The task here is to find the biaxial strain in the (001) plane at which the volume per atom of BaFeO3 (cubic perovskite) comes to 12.39 Å³, within 0.01 Å³. We answer it by calculation with PBE in SIESTA. Calculations are available only at the following settings: -1, -0.5, 0, +0.5 and +1 %.

At -1 %, the starting point, the result is 12.28 Å³. The value so far is too low. Since stretching a crystal usually gives it more volume, the next setting lies on the side that corrects this, and it is -0.5 %. It gives 12.35 Å³. A straight line through the last two points meets the target at about -0.21 %. The nearest available setting, 0 %, yields 12.42 Å³. The available settings do not allow the target of 12.39 Å³ to be met within the tolerance. The two neighbouring settings -0.5 % and 0 % bracket it, and 0 % comes nearer, with 12.42 Å³. A straight line between their results meets the target at about -0.21 %.